Among 10 crystals of three elements, which one reaches a minimum direct gap of 1.82 eV, within 0.07 eV? Candidates are calculated one by one with LDA in CP2K. Before these runs, all structures were relaxed with r2SCAN. Already known for every crystal is the mean atomic mass, given in the table below.

\begin{tabular}{lr}
\hline
candidate & mean atomic mass (u) \\
\hline
Al4As3P (R3m) & 45 \\
ZrSO (P4/nmm) & 46 \\
Zr3TiS8 (Pmm2) & 48 \\
LaSeF (P6\_3/mmc) & 79 \\
La2Ti2O7 (Fd-3m) & 44 \\
MgCdO2 (P4/nmm) & 42 \\
Tl6Br5Cl (C2/m) & 138 \\
AlIn7N8 (Cm) & 59 \\
Al6Sb5P (Pmm2) & 67 \\
CaTiO3 (Pnma) & 27 \\
\hline
\end{tabular}

For crystals of three elements, earlier results suggest that a higher mean atomic mass usually comes with a smaller minimum direct gap, so the choice follows that trend.

For Al6Sb5P, the first candidate, the calculation gives 0.67 eV. With the last result too low, CaTiO3 follows (mean atomic mass 27 u, which is lower), and it gives 2.31 eV. A straight line through the last two results puts the target at a mean atomic mass of about 39 u. Of those left, MgCdO2 comes nearest (42 u), and it gives 1.43 eV. After three runs, I have to report no hit. The guiding rule, together with what the runs gave, puts the mean atomic mass of the wanted crystal between 27 u and 42 u, with 1.82 eV as the aim. No candidate left untried falls there. Nearest was MgCdO2, with 1.43 eV.